## Setting the change in volume per atom of GaAl3N4 (Pm-3m) by pressure

At which pressure does the change in volume per atom of GaAl3N4 (Pm-3m) reach −4.14 %, within 0.20 %? Calculations with PBEsol in VASP answer this question. Calculations can only be run at 3, 6, 9 and 12 GPa.

At 3 GPa, the first run gives −1.14 %.

A value that is too high, from a first run at an extreme setting, leaves settings on one side only. Next in line was 6 GPa, which gave −2.21 %.

A straight line through the last two runs reaches the target at about 11.4 GPa. The nearest available setting is 12 GPa, which gives −4.19 %.

This lies within the tolerance, and the search ends here.

Below, the runs appear in the sequence in which they were carried out.

| pressure (GPa) | change in volume (%) |
|---|---|
| 3 | −1.14 |
| 6 | −2.21 |
| 12 | −4.19 |